Tuning the mean nearest-neighbour distance of MoS2 (single layer) by biaxial strain in its plane

At which biaxial strain in its plane does MoS2 (single layer) reach a mean nearest-neighbour distance of 2.465 Å, within 0.001 Å? We determine this by REBO calculations with LAMMPS. Each run must use one of the settings -1.2, 0, +1.2 and +2.4 %. Other settings are not available.

The first run, at 0 %, gives 2.444 Å. Known from physics: stretching a crystal usually moves its atoms apart. With the current value too low, the search moves to +1.2 % and obtains 2.454 Å. A straight line through the last two runs reaches the target at about +2.5 %. The nearest available setting is +2.4 %, which gives 2.465 Å. This lies within the tolerance around the target of 2.465 Å, so the search ends after three runs.